Task: find the pressure that gives AlCuF4 (Cmmm) a density of 3.89 g/cm³, within 0.01 g/cm³. The answer comes from PBE+D3(BJ) calculations done in VASP. The available settings are 0, 0.5, 1 and 2 GPa, and no others can be run.

The first setting is 0 GPa, and it gives 3.80 g/cm³. The current result is too low, and pressure raises the density. The search therefore continues with 0.5 GPa, which gives 3.85 g/cm³. By a linear estimate from the last two runs, the target lies at about 0.90 GPa. The next run uses the nearest setting, 1 GPa, and gives 3.89 g/cm³. This is within tolerance: 3.89 g/cm³ at 1 GPa. The search stops here, after three runs.